I search 15 films with (11-20) faces that contain sulfur for an electron affinity of 3.906 eV ± 0.090 eV, calculating one candidate after another with HSE06 in VASP 6.6.1. Structures had been relaxed with PBEsol prior to these runs.

Earlier calculations give the band gap of each candidate:

```
candidate,crystal structure,film,band gap (eV)
Cd2SeS(11-20),P3m1,10.5 Å,2.518
Sn2SeS(11-20),R-3m,4.1 Å,1.804
CdSiCS(11-20),P3m1,10.0 Å,1.675
InTlS2(11-20),R-3m,5.8 Å,1.665
PbS(11-20),NiAs type,10.2 Å,0.217
GeS(11-20),R3m,22.6 Å,0.911
NaS(11-20),P6_3/mmc,8.9 Å,2.568
Al2CS(11-20),R3m,6.9 Å,1.913
Ge2SnS3(11-20),P3m1,7.7 Å,1.406
Pb2TeS(11-20),R-3m,8.7 Å,1.646
Ca2SF2(11-20),–,"10 Å, Ca at the surface",3.960
CdHgS2(11-20),P3m1,8.3 Å,2.333
MgCdTeS(11-20),R3m,6.5 Å,2.851
ZnS(11-20),R3m,7.6 Å,3.919
MgS2(11-20),R-3m,7.9 Å,2.285
```

For films with (11-20) faces that contain sulfur, earlier results show band gap and electron affinity mostly moving in opposite directions: a larger band gap usually means a smaller electron affinity. I pick candidates accordingly. The search begins with Pb2TeS(11-20), with an electron affinity of 3.394 eV. Below the target, so the next candidate should have a smaller band gap. Ge2SnS3(11-20), at 1.406 eV, gives 3.665 eV. From a straight line through the two latest results, the target lies near a band gap of 1.193 eV. GeS(11-20), with 0.911 eV, is closest and gives 3.926 eV. That puts it within the tolerance of the target, so this is the crystal sought, found after three runs.